At which thickness of a film with (001) faces does the electron affinity of SrO (rock salt) come to 1.258 eV, within 0.006 eV? This was determined from PBE calculations in GPAW 26.7.0. Apart from 7.8, 10.4, 13 and 15.6 Å, no settings are accessible to the runs.

At 13 Å, a value of 1.159 eV is obtained. Because the value lies below the target and the direction is unknown after one run, a run at 15.6 Å followed. It gives 1.142 eV.

Since the last step went the wrong way, 10.4 Å was used next and gives 1.185 eV. The direction was correct but the step was too short. At 7.8 Å, further along, 1.261 eV is obtained. With this, the tolerance is satisfied and the search was stopped.